# Search among crystals of space group Cmc2_1 for a set band gap

There are 14 crystals of space group Cmc2_1. We need one with a band gap of 1.25 eV within 0.10 eV. Each candidate is run separately with PBEsol in VASP. The table lists the mean nearest-neighbour distance for each candidate, from earlier calculations.

```
candidate    mean nearest-neighbour distance (Å)
Al3Sb2P                                    2.472
GeSn3C2                                    2.263
Sr2YInSe5                                  2.775
Na2SiO3                                    1.851
BaMg2Sb2                                   2.972
ScTaO4                                     1.957
Rb2Se3                                     2.804
BaMo2Se2O11                                1.797
GaIn2N3                                    2.018
WSbP                                       2.476
Li2PbO3                                    1.971
MgZrTiO5                                   1.946
ScIn2N3                                    2.112
CoPt3Si4                                   2.340
```

For crystals of space group Cmc2_1, earlier results show a trend: those with a larger mean nearest-neighbour distance mostly have a smaller band gap. The search uses this. We start with BaMg2Sb2. Result: 0.00 eV. The value falls short. A crystal with a smaller mean nearest-neighbour distance should help. Al3Sb2P, at 2.472 Å, gives 1.23 eV. This is the crystal in question, and the search is done.